The search covers 11 films that contain manganese and seeks a net spin moment per atom of 0.647 μB, within 0.030 μB, using PBE in Quantum ESPRESSO for one candidate after another.

Earlier calculations give the mean nearest-neighbour distance of each candidate, as the following table lists.

<table>
<tr><th>candidate</th><th>crystal structure</th><th>film</th><th>mean nearest-neighbour distance (Å)</th></tr>
<tr><td>MnAlAu2(110)</td><td>Heusler</td><td>6.8 Å</td><td>2.76</td></tr>
<tr><td>MnP(001)</td><td>Pnma</td><td>11.7 Å</td><td>2.27</td></tr>
<tr><td>Mn2NiAg(110)</td><td>P4/mmm</td><td>8.1 Å</td><td>2.55</td></tr>
<tr><td>MnNiAs(110)</td><td>half-Heusler</td><td>10.0 Å</td><td>2.40</td></tr>
<tr><td>Mn2ZnAl(110)</td><td>P4/mmm</td><td>5.8 Å</td><td>2.61</td></tr>
<tr><td>MnNi2Ge(110)</td><td>Heusler</td><td>8.2 Å</td><td>2.47</td></tr>
<tr><td>Nb3Mn3As4P2(10-10)</td><td>–</td><td>9 Å, P at the surface</td><td>2.48</td></tr>
<tr><td>NbMnO4(100)</td><td>I-4m2</td><td>7.9 Å</td><td>1.90</td></tr>
<tr><td>Nb3Mn3Sn2As4(10-10)</td><td>–</td><td>9 Å, Sn at the surface</td><td>2.54</td></tr>
<tr><td>CaMn2Pb2(100)</td><td>I4/mmm</td><td>4.5 Å</td><td>2.92</td></tr>
<tr><td>MnCoSb(110)</td><td>half-Heusler</td><td>8.2 Å</td><td>2.45</td></tr>
</table>

Earlier results for films that contain manganese show that those with a larger mean nearest-neighbour distance mostly have a larger net spin moment per atom. This guides the choice of candidates. The first candidate is MnP(001). Its net spin moment per atom is 0.853 μB. The result exceeds the target. The search moves to a smaller mean nearest-neighbour distance and takes NbMnO4(100) (1.90 Å), which gives 0.667 μB. This crystal is the one the search looks for, so the search stops here.